Finding the share of Na replaced by Li at which NaH (rock salt) reaches a target mean nearest-neighbour distance

Which share of Na replaced by Li gives NaH (rock salt) a mean nearest-neighbour distance of 2.4363 Å? We accept results within 0.0200 Å. The calculations use SIESTA with vdW-DF-cx. We can only run the calculation at 0, 25, 50, 75 and 100 %. No other settings are available.

At 25 %, the first run gives 2.3605 Å. This lies below the target. A second run at 75 % shows the direction. It gives 2.1564 Å.

A straight line through the last two runs reaches the target at about 6 %. The nearest available setting is 0 %. It gives 2.4399 Å. It is within the tolerance. So three runs were enough to reach the target.